Among 12 crystals of two elements, I want one whose longitudinal speed of sound is 4.07 km/s, within 0.30 km/s. I run PBE+rVV10L in VASP, one candidate after another.

The mean atomic mass is known in advance for all candidates:

```
candidate           mean atomic mass (u)
InN (rock salt)                     64.4
TiN (rock salt)                     30.9
GaN (zinc blende)                   41.9
InAs (rock salt)                    94.9
GaP (zinc blende)                   50.3
SnSb (rock salt)                   120.2
GaAs (zinc blende)                  72.3
CdSe (wurtzite)                     95.7
ScN (rock salt)                     29.5
InSb (zinc blende)                 118.3
CdS (wurtzite)                      72.2
CdTe (wurtzite)                    120.0
```

For crystals of two elements, I know from earlier results that the longitudinal speed of sound is mostly lower when the mean atomic mass is higher. I pick candidates accordingly.

I begin with InSb and get a longitudinal speed of sound of 3.44 km/s. Below target. The next choice is CdSe, with a lower mean atomic mass of 95.7 u, giving 3.49 km/s. That is below the target. Next is InAs, with a lower mean atomic mass of 94.9 u. Result: 3.87 km/s. That is the crystal sought. I needed three runs to find it.